We run VASP 6.6.1 with rev-vdW-DF2 on VWSe2S2 (P3m1) and change the biaxial strain in the (0001) plane until the mean nearest-neighbour distance lands on 2.4376 Å, within 0.0010 Å. We can only run calculations at -1.2, 0, +1.2 and +2.4 %, so those are the settings we have to work with.

At 0 %, our first calculation gives 2.4284 Å. Right now we are too low. Here the physics helps: stretching a crystal usually moves its atoms apart. That points us to +2.4 %, which gives 2.4473 Å. We take a linear estimate through the last two runs: about +1.2 %. The nearest available setting, +1.2 %, gives 2.4376 Å. That is within the tolerance, so we stop here after three runs.

Let's put every run in one table, in the order we made them.

```
strain (%)  mean nearest-neighbour distance (Å)
0                                        2.4284
2.4                                      2.4473
1.2                                      2.4376
```